We look for the biaxial strain in the (001) plane that brings the mean nearest-neighbour distance of HfO2 (P2_1/c) to 2.06 Å within 0.01 Å, using PBEsol in VASP. The set of possible settings consists of 0, +1.5, +3 and +4.5 % and nothing in between.

The first run, at +3 %, gives 2.10 Å. The current result is too high. We use the fact that stretching a crystal usually moves its atoms apart and choose +1.5 % as the next setting. This run gives 2.09 Å. Still short of the target, we step further to 0 %, which returns 2.07 Å. The result meets the target 2.06 Å within the tolerance, and we stop here after three runs.

The table lists every run described above, in the order in which we make them.

```
strain (%)  mean nearest-neighbour distance (Å)
3                                          2.10
1.5                                        2.09
0                                          2.07
```